# Matching a target maximum zone-centre phonon frequency without LO shift within a set of crystals that contain tellurium

In this example we have 13 crystals that contain tellurium and want to find one whose maximum zone-centre phonon frequency without LO shift is 187.5 cm⁻¹, within 8.0 cm⁻¹. The maximum zone-centre phonon frequency without LO shift is calculated for one candidate at a time, using PBEsol in VASP 6.6.1.

The volume per atom of each candidate is already known from earlier calculations, and the table below lists it.

\begin{tabular}{lr}
\hline
candidate & volume per atom (Å³) \\
\hline
Mg5Te3Se2 (I-4m2) & 30.31 \\
Zn4TeSe2S (Pmm2) & 22.88 \\
Zn5TeSeS3 (Imm2) & 21.46 \\
ZnHg2Te2S (Imm2) & 29.01 \\
Na2Cd3Te4 (P-43m) & 33.53 \\
Zn2TeS (P3m1) & 23.46 \\
GeSnTe2 (P4/mmm) & 28.48 \\
ZnPbTe2 (R-3m) & 27.63 \\
InTe (rock salt) & 29.23 \\
Sn2Pb3Te3Se2 (Imm2) & 30.52 \\
MgZn2Te2Se (I-4m2) & 27.67 \\
ZnCd3Te4 (P-43m) & 32.54 \\
CuTeCN (R3m) & 22.83 \\
\hline
\end{tabular}

We can let earlier results guide the search. Among crystals that contain tellurium, those with a larger volume per atom have mostly shown a lower maximum zone-centre phonon frequency without LO shift.

We begin with ZnPbTe2, whose maximum zone-centre phonon frequency without LO shift comes out as 119.2 cm⁻¹. This is too low, so we next try a crystal with a smaller volume per atom: Zn4TeSe2S, whose volume per atom is 22.88 Å³. It gives 301.0 cm⁻¹. To bring the value down toward the target, we pick a crystal with a larger volume per atom, namely Zn2TeS with 23.46 Å³. It yields 297.5 cm⁻¹. At this point the search has come to an end without a match. Judging from the results so far and the rule that guided the search, the crystal we are looking for should have a volume per atom between 23.46 Å³ and 27.63 Å³. However, none of the candidates we have not yet tried falls in that range, so there is nothing left to test. The closest result we obtained was that of ZnPbTe2, at 119.2 cm⁻¹, after three runs in total.